# Search over pressure for a target change in volume per atom in HfC (rock salt)

The target is a change in volume per atom of -5.2 % for HfC (rock salt), with a tolerance of 0.2 %. We vary the pressure and compute each setting with PBEsol in VASP. Runs are possible only at 5, 10, 15 and 20 GPa, and the search therefore stays within this set.

The first run, at 10 GPa, gives -3.6 %. This is too high, and one run does not show which way to go, so we make a second run at 15 GPa. It gives -5.2 %. This is close enough to the target of -5.2 %, and the protocol ends after two runs.